**Setting the density of Ga3AlAs4 (R3m): a search over strain along [1-100] under uniaxial stress**

The question is which strain along [1-100] under uniaxial stress brings the density of Ga3AlAs4 (R3m) to 4.643 g/cm³, within 0.006 g/cm³. Calculations with PET-OMat-S in UPET 0.3.1 answer it. The available settings are limited to 0, +1.5, +3 and +4.5 %.

The search begins at 0 %, with a result of 4.684 g/cm³.

Stretching a crystal usually lowers its density. With the value too high, the next run uses +1.5 % and gives 4.645 g/cm³.

This meets the target of 4.643 g/cm³ within tolerance, so no further runs are needed.